### Searching crystals that contain lead for a given maximum zone-centre phonon frequency without LO shift

The aim is to find, among 11 crystals that contain lead, one with a maximum zone-centre phonon frequency without LO shift of 146.45 cm⁻¹, within 30.00 cm⁻¹. Candidates are calculated one by one with PBEsol in the unnamed plane-wave code.

Earlier calculations give the bulk modulus of each candidate:

```
candidate	bulk modulus (GPa)
BaTa2Al2Pb3O12 (I4mm)	184
Rb2PbO2 (P2_12_12_1)	19
Ge2Pb3C (P3m1)	49
LiRePb2O6 (Fm-3m)	107
PbS (rock salt)	60
Ge11Pb (P3m1)	61
ZnPbP2 (I-42d)	64
ZrGePb2O6 (Amm2)	103
TaFePb2O6 (P4/mmm)	139
Cs2Pb2I3Br3 (Cmmm)	18
ZrPb2 (Cmcm)	81
```

The choice is guided by earlier results for crystals that contain lead: where the bulk modulus is higher, the maximum zone-centre phonon frequency without LO shift is mostly higher as well.

First: TaFePb2O6. Result: 661.51 cm⁻¹. The last result is too high. A lower bulk modulus points to Ge2Pb3C (49 GPa), which gives 446.24 cm⁻¹. The result exceeds the target, so a crystal with a lower bulk modulus follows. Cs2Pb2I3Br3, with 18 GPa, gives 131.32 cm⁻¹. That matches 146.45 cm⁻¹ within the tolerance. The search stops after three runs.